# Searching among crystals of two elements for a crystal with a chosen mean nearest-neighbour distance

The aim is to find which of 10 crystals of two elements has a mean nearest-neighbour distance of 3.28 Å, within 0.02 Å, calculating one candidate at a time with PET-MAD-S 1.6 in UPET 0.3.1.

For all candidates the mean atomic mass is known in advance, as the table shows.

| candidate | mean atomic mass (u) |
|---|---|
| PdSi (P2_13) | 67 |
| TiSi2 (Cmcm) | 35 |
| Nb3Ga (Cu3Au type) | 87 |
| InPd (P3m1) | 111 |
| PbTe (rock salt) | 167 |
| BCl3 (P6_3/m) | 29 |
| Si3Sb4 (I-43d) | 82 |
| GaGe (NiAs type) | 71 |
| Ta3Mo5 (Pmmm) | 128 |
| InSb (zinc blende) | 118 |

The choice of candidates draws on earlier results for crystals of two elements, in which those with a higher mean atomic mass mostly show a larger mean nearest-neighbour distance. The first candidate is Nb3Ga, with a mean nearest-neighbour distance of 2.89 Å. Too low. Next is Ta3Mo5, whose mean atomic mass of 128 u is higher, with a result of 2.75 Å. The result for Ta3Mo5 moved away from the target, against the rule of thumb, so mean atomic mass is not all that counts. The search goes on. Since the result is too low, PbTe is chosen next for its higher mean atomic mass of 167 u, and it gives 3.28 Å. The search is complete after three runs, since this crystal meets the target.